Adjustment of the density of FeWSn2 (P2_1) by biaxial strain in the (010) plane

The question addressed here is what biaxial strain in the (010) plane gives FeWSn2 (P2_1) a density of 10.897 g/cm³, within 0.020 g/cm³. It is answered by a sequence of PBE calculations in VASP 6.6.1. Calculations are available only at the following settings: 0, +0.8, +1.6 and +2.4 %.

Starting at +2.4 %, the value obtained is 10.596 g/cm³.

So far the result is too low. It is known that stretching a crystal usually lowers its density. The search therefore moves to +0.8 %, which yields 10.802 g/cm³.

A linear estimate based on the last two results places the target near +0.06 %. The closest setting that can be used is 0 %, and it yields 10.907 g/cm³.

The result is within the tolerance, so no further run is needed. In total, three runs were made.